This section follows a search for the biaxial strain in the (110) plane at which the mean nearest-neighbour distance of BeTe (zinc blende) equals 2.4451 Å within 0.0010 Å, using PBEsol in GPAW. The calculations can only be run at the following settings: 0, +1.2, +2.4 and +3.6 %.

The search begins at 0 %, where the value is 2.4290 Å. Our current result is too low. We know from physics that stretching a crystal usually moves its atoms apart. This points to +1.2 % as the next setting, and the calculation gives 2.4367 Å. From a straight line through the two latest points, the target should lie near +2.5 %. The closest setting available, +2.4 %, yields 2.4445 Å. With this value inside the tolerance, the search is complete after three runs.